The question was at which biaxial strain in the (0001) plane the mean nearest-neighbour distance of In2O3 (R-3c) reached 2.1338 Å, within 0.0020 Å. We answered it with PBEsol calculations in GPAW. The answer had to come from runs at -2, -1, 0, +1 and +2 %. Those were the only settings allowed.

We started at -2 %. The result was 2.1109 Å. Stretching a crystal usually moves its atoms apart. The value so far was too low, so this fixed the side to search. We ran -1 % and obtained 2.1195 Å. The linear estimate from the last two runs was about +0.7 %. The nearest setting we could use was +1 %. There the value was 2.1384 Å. One result at -1 % was on one side and one at +1 % on the other. We ran at 0 %, between them, and got 2.1287 Å. The target of 2.1338 Å fell between the results for 0 % and +1 %. These were neighbours among the settings. Neither came within the tolerance. The search found no setting. The nearest result was 2.1384 Å, for +1 %. A linear estimate put the target at about +0.5 %.